We look for the share of Ga replaced by Al that gives GaP (wurtzite) a density of 2.894 g/cm³, to within 0.080 g/cm³. Each run is a PET-OMat-S calculation in UPET 0.3.1. The choice of settings is fixed. Calculations can be done at 0, 16.7, 66.7, 83.3 and 100 %, and at no other values.

The first run, at 83.3 %, gives 2.587 g/cm³. Too low, then. With one run, the direction is not yet clear. We try 16.7 % next and get 3.717 g/cm³.

Draw a straight line through the last two results. It hits the target at about 65 %. We run the nearest setting, 66.7 %, and get 2.869 g/cm³. The result matches 2.894 g/cm³ within the tolerance. We stop here.